**Searching crystals that contain sulfur for a target band gap**

Which of 15 crystals that contain sulfur has a band gap of 0.37 eV, within 0.07 eV? We calculate the band gap for one candidate at a time, with PBEsol+D3(BJ) in GPAW 26.7.0. The crystal structures come from an earlier relaxation with PBE.

We already know the mean atomic mass for each candidate:

| candidate | mean atomic mass (u) |
|---|---|
| Ga4Ag4TeSeS6 (P1) | 69.33 |
| Zn2CdS3 (I-4m2) | 56.56 |
| Zn5CdSe2S4 (P3m1) | 60.46 |
| Zn3HgSe2S2 (Cm) | 77.35 |
| Cd3TeSeS (Imm2) | 95.98 |
| CdS (wurtzite) | 72.23 |
| MgZnSeS (P3m1) | 50.18 |
| SiS2 (I-42d) | 30.74 |
| MgZn2CdS4 (Pm) | 49.46 |
| CdHgSeS (R3m) | 106.01 |
| CuAgS2 (P2_1/c) | 58.88 |
| CdS (NiAs type) | 72.23 |
| Cd3TeSeS (P3m1) | 95.98 |
| CsRbAu6S4 (Cm) | 127.37 |
| CdS (rock salt) | 72.23 |

For crystals that contain sulfur, earlier results link the two properties: when the mean atomic mass is higher, the band gap is mostly smaller. We choose candidates with this in mind.

Zn2CdS3 goes first. It gives 1.43 eV. Above the target. Next comes Zn3HgSe2S2, with a higher mean atomic mass of 77.35 u. It gives 0.63 eV. This is too high. So we pick a crystal with a higher mean atomic mass: Cd3TeSeS (Imm2), with 95.98 u. It gives 0.36 eV. This crystal fits the target of 0.37 eV. We end the search here.